At what strain along [100] under uniaxial stress does the band gap of HfO2 (Pca2_1) reach 4.47 eV, within 0.01 eV? We answer this with calculations using PBE in GPAW. Only the following settings are available for runs: 0, +1, +2 and +3 %.

Starting at 0 %, we find 4.35 eV. An initial calculation at the limit of the range gave a value below the target. Only settings in one direction are therefore left, and +1 % follows with 4.38 eV. We moved in the right direction, but not far enough. The next run, at +2 %, gives 4.41 eV. The change was in the right direction but too small. Going further, to +3 %, we find 4.47 eV. Since this is within the tolerance, the search is finished after four runs.

The runs discussed so far are summarised below, in the sequence in which they were performed.

```
strain (%)  band gap (eV)
0                    4.35
1                    4.38
2                    4.41
3                    4.47
```